Let's find which biaxial strain in the (110) plane brings the volume per atom of BAs (zinc blende) to 13.75 Å³, within 0.03 Å³. The calculations use LDA in GPAW. We can only run the calculation at a fixed set of settings, namely -1, 0, +1 and +2 %.

The first run, at 0 %, gives 13.30 Å³. The value so far is too low. We know that stretching a crystal usually gives it more volume, so the next setting should lie on the side that corrects this. That points to +2 %, which gives 13.77 Å³. This result is within the tolerance, which ends the search.